### Target Young's modulus in crystals that contain gallium

We search 15 crystals that contain gallium for a Young's modulus of 109 GPa, within 9 GPa. One candidate is calculated at a time, with PET-OMat-S in UPET 0.3.1.

For each candidate, the mean nearest-neighbour distance is known from earlier calculations. The table shows these values.

```
candidate              mean nearest-neighbour distance (Å)
Ca4Mn2Ga2O11 (P4/mmm)                               2.0431
La2Ga5In5Co (I-4m2)                                 2.7796
GaPt2Sb (Pmn2_1)                                    2.6107
AlGaInSbAs2 (Pmn2_1)                                2.5653
Mn2GaRh (P4/mmm)                                    2.6408
GaInN2 (P4/mmm)                                     2.2592
Ga2In2BiAs3 (P3m1)                                  2.6241
ScAlGa3InN6 (R3)                                    1.9669
Ga3InP4 (P-43m)                                     2.4198
GaInSbN (P4/mmm)                                    2.5813
La2Ga4FeNi (Amm2)                                   2.6464
SrTiGa4 (P6/mmm)                                    2.6895
GaIrRe6 (P4/nmm)                                    2.6739
YGaPt (P-62m)                                       2.7907
Sc6GaInN8 (Immm)                                    2.2327
```

In earlier results for crystals that contain gallium, the mean nearest-neighbour distance and the Young's modulus mostly move in opposite directions. A larger mean nearest-neighbour distance points to a lower Young's modulus. This guides the search. We start with GaInSbN. It gives 88 GPa. Below the target, so we move to a smaller mean nearest-neighbour distance. AlGaInSbAs2 has 2.5653 Å and gives 74 GPa. The result for AlGaInSbAs2 moved away from the target, against the rule of thumb. So mean nearest-neighbour distance is not all that counts. The search goes on. As the result is too low, we proceed to Ga3InP4, whose mean nearest-neighbour distance of 2.4198 Å is smaller. The calculation gives 104 GPa. This crystal meets the target of 109 GPa. The search ends here.